This section looks for a minimum direct gap of 1.48 eV, within 0.10 eV, among 14 crystals that contain aluminium. We compute the minimum direct gap of each candidate separately, with PBEsol in VASP 6.6.1. The crystal structures had been relaxed with PBE before these calculations.

The mean atomic mass of each candidate is already known. The table lists it.

\begin{tabular}{lrr}
\hline
candidate & structure & mean atomic mass (u) \\
\hline
AlGa4P5 & I-4m2 & 46 \\
Sc3Al2InN6 & P4mm & 32 \\
LaLuAl2O6 & P4/mmm & 46 \\
NaAlO2 & Pna2\_1 & 20 \\
Al2SiO5 & P-1 & 20 \\
YAl2N3 & P3m1 & 31 \\
Al2Te3 & P6\_1 & 87 \\
AlInO3 & R32 & 38 \\
AlGa3InN5 & Imm2 & 42 \\
Al2SbAs & R3m & 63 \\
ZnAlInO4 & R3m & 39 \\
AlAs & zinc blende & 51 \\
GaAlAs2 & Cm & 62 \\
Al2In2CdHgO8 & Pm & 52 \\
\hline
\end{tabular}

In earlier results for crystals that contain aluminium, the mean atomic mass and the minimum direct gap mostly move in opposite directions. A higher mean atomic mass thus points to a smaller minimum direct gap. This guides the choice.

First comes ZnAlInO4. Its result is 1.66 eV.

The value exceeds the target. A higher mean atomic mass is called for. AlGa4P5 has 46 u and gives 1.50 eV.

The crystal matches the target within the tolerance. The search ends.